I looked for a crystal with a density of states near the Fermi level of 0.35 states/eV per atom, within 0.04 states/eV per atom, among 13 crystals that contain ruthenium, working through them one at a time with WC in GPAW. The geometries come from an earlier relaxation with PBEsol, not from these calculations. The table below lists the mean atomic mass of each candidate, which was already known.

| candidate | structure | mean atomic mass (u) |
|---|---|---|
| La2TiRuO6 | P4/mmm | 52 |
| SrRu2As2 | I4/mmm | 88 |
| AlCuRu | I4mm | 64 |
| Ru2P | P-62m | 78 |
| Ni2PtRu3 | Cmmm | 103 |
| ScRuBi2O6 | R3 | 66 |
| PtRu7 | Fmm2 | 113 |
| LaRuBi2O6 | R3 | 75 |
| Al2NiRu | P4/mmm | 53 |
| HgRu4Pb | P-6m2 | 135 |
| AlGaRu2 | P4/mmm | 75 |
| RuWN2 | P6_3/mmc | 78 |
| CuAgRu | I4mm | 91 |

In earlier results for crystals that contain ruthenium, the ones with a higher mean atomic mass mostly have a higher density of states near the Fermi level too, so I picked candidates with that in mind. For RuWN2, the first one I calculated, the result was 0.71 states/eV per atom. Since the result was above the target, I moved to La2TiRuO6, with a lower mean atomic mass of 52 u, and got 0.28 states/eV per atom. From a straight line through the last two results I estimated a mean atomic mass of about 56 u, and Al2NiRu, at 53 u, was the closest one still untried. Its result was 0.35 states/eV per atom. That makes this crystal the one being looked for, and the search stops here.